The aim is to find which of 12 crystals that contain barium has an elastic constant C44 of 46.7 GPa, within 2.0 GPa. The elastic constant C44 is calculated with MACE-MPA-0 in MACE 0.3.16, one candidate at a time.

Values of the volume per atom for the candidates are known from earlier calculations and are collected below.

```
candidate            volume per atom (Å³)
BaCaSn2O6 (P4/mmm)                 14.040
BaSr3Sb2O (I4mm)                   32.146
Ba2TaRuO6 (P4/mmm)                 14.017
KBaNbSnO6 (F-43m)                  13.982
Ba2MoPbO6 (P4/mmm)                 15.986
BaSnTeO2 (P4/mmm)                  23.692
Ba4CaO5 (I4/m)                     20.311
Ba2TaNbO6 (P4/mmm)                 14.233
Ba3ZrNb2O9 (P-3m1)                 14.678
BaHfGa2O6 (P4/mmm)                 11.728
Ba2SnPbO6 (P4/mmm)                 15.551
Ba2CaTa3O9 (P4/mmm)                13.729
```

Earlier results for crystals that contain barium indicate that the volume per atom and the elastic constant C44 mostly move in opposite directions. Candidates with a larger volume per atom are therefore expected to have a lower elastic constant C44.

Starting with Ba2TaNbO6, the search obtains an elastic constant C44 of 61.3 GPa. This is too high, so the next candidate should have a larger volume per atom: Ba2MoPbO6, with 15.986 Å³. It gives 46.0 GPa. Since this result is within the tolerance of the target value, the search among the candidates is complete.